Question: which of the 15 crystals that contain bismuth reaches a formation energy of -2.611 eV/atom, within 0.090 eV/atom? It is answered by calculating one candidate at a time with MACE-MPA-0+D3(BJ) in MACE. For all candidates, the mean atomic mass is given below:

```json
[
  {"candidate": "Ba6Na2BiSbO12 (R-3)", "mean atomic mass (u)": 63.3},
  {"candidate": "KLiTa2Al2Bi2O12 (I4mm)", "mean atomic mass (u)": 53.6},
  {"candidate": "AlBiS3 (P3m1)", "mean atomic mass (u)": 66.4},
  {"candidate": "Bi2Sb2Te5S (C2/m)", "mean atomic mass (u)": 133.2},
  {"candidate": "BiSb3Te4Se2 (Pm)", "mean atomic mass (u)": 124.3},
  {"candidate": "NbBiO4 (P-1)", "mean atomic mass (u)": 61.0},
  {"candidate": "BiBr (C2/m)", "mean atomic mass (u)": 144.4},
  {"candidate": "Cs2BiSbO4 (C2)", "mean atomic mass (u)": 82.6},
  {"candidate": "CuBiTeCl2 (Cmcm)", "mean atomic mass (u)": 94.2},
  {"candidate": "HfPbBi2O6 (R3)", "mean atomic mass (u)": 90.0},
  {"candidate": "Ga2BiN3 (Imm2)", "mean atomic mass (u)": 65.1},
  {"candidate": "NaZr2BiO6 (P4mm)", "mean atomic mass (u)": 51.0},
  {"candidate": "Ba2Ca2BiPS (I4mm)", "mean atomic mass (u)": 89.5},
  {"candidate": "Bi2TeSeS (Pm)", "mean atomic mass (u)": 131.3},
  {"candidate": "ScAlBi2O6 (P-6m2)", "mean atomic mass (u)": 58.6}
]
```

Among crystals that contain bismuth, a higher mean atomic mass has mostly gone with a higher formation energy in earlier results, so the search uses this as a guide. For Bi2TeSeS, the first candidate, the calculation gives -0.365 eV/atom. Since the value is too high, the search moves to a lower mean atomic mass. The choice is NbBiO4 (61.0 u), which gives -2.280 eV/atom. That is too high, so a crystal with a lower mean atomic mass comes next: NaZr2BiO6, with a mean atomic mass of 51.0 u. It gives -2.709 eV/atom. From the last two results, a linear estimate points to a mean atomic mass of about 53.3 u. Of the remaining crystals, KLiTa2Al2Bi2O12, at 53.6 u, is nearest. It gives -2.558 eV/atom. Match found. The search is complete after four runs.